## The effective electron mass of crystals of four elements: a search for a target value

The task is to find a crystal with an effective electron mass of 0.15 mₑ among 8 crystals of four elements. A result within 0.02 mₑ counts. We run PBEsol in Quantum ESPRESSO, one candidate at a time. All structures had already been relaxed with PBE. The calculations here used those structures. We already know the minimum direct gap of every candidate from earlier calculations. Here they are.

\begin{tabular}{lr}
\hline
candidate & minimum direct gap (eV) \\
\hline
Al2GaInN4 (P3m1) & 1.113 \\
ZrPbSeO2 (P4/mmm) & 1.076 \\
Zn5CdSe3S3 (P3m1) & 1.007 \\
Na2TaNbO6 (R3) & 2.743 \\
CaSc2CO2 (I4/mmm) & 0.584 \\
YGaBN3 (P3m1) & 1.310 \\
MgZnCdTe3 (P3m1) & 0.811 \\
Si2GeSnO8 (C2) & 3.284 \\
\hline
\end{tabular}

For crystals of four elements, past results show a trend. When the minimum direct gap is larger, the effective electron mass is mostly larger as well. We let this guide the search.

The first candidate is Al2GaInN4. Its effective electron mass comes out at 0.18 mₑ. Above the target, so the next candidate should have a smaller minimum direct gap. Zn5CdSe3S3, at 1.007 eV, gives 0.11 mₑ. Since the value is too low, a crystal with a larger minimum direct gap is chosen next. This is ZrPbSeO2, with 1.076 eV, and it gives 0.14 mₑ. This crystal meets the target, 0.15 mₑ, and we stop after three runs.